Question: which of 13 crystals that contain tellurium has an elastic constant C11 of 88 GPa, within 3 GPa? Method: PET-MAD-S 1.6 in UPET 0.3.1, one candidate per run. Earlier calculations provide these values of the volume per atom:

\begin{tabular}{lrr}
\hline
candidate & structure & volume per atom (Å³) \\
\hline
Cd6Te2SeS3 & P3m1 & 28.96 \\
NbRe3Te4S4 & R3m & 22.15 \\
ScCuTe2 & R-3m & 24.37 \\
RbAsTe2 & P4/mbm & 36.75 \\
Cu6TeSeS4 & P3m1 & 18.77 \\
Li2WGeTe6 & R3 & 26.55 \\
GaIn6Te6Se & R3m & 29.02 \\
AlInCdTe4 & I-4 & 34.30 \\
Cs2TiAg2Te4 & P4\_2/mcm & 35.84 \\
Mg3Cd4Te6Se & R3m & 33.62 \\
KAsTe2 & P4/mbm & 34.24 \\
Zn2HgTe2S & P3m1 & 27.69 \\
Mg4TeSe2S & P3m1 & 27.09 \\
\hline
\end{tabular}

For crystals that contain tellurium, the elastic constant C11 mostly falls as the volume per atom rises. Earlier results show this. The choice of the next candidate follows it.

The search starts with Mg4TeSe2S. The result is 70 GPa.

Below the target. The search turns to NbRe3Te4S4, whose volume per atom is 22.15 Å³, a smaller value. Its result is 116 GPa.

By a straight line through the last two results, the target lies at a volume per atom of about 25.16 Å³. Among those not yet calculated, ScCuTe2 is closest, with 24.37 Å³. Its result is 88 GPa.

The search ends with this crystal, after three runs. Its result is within the tolerance.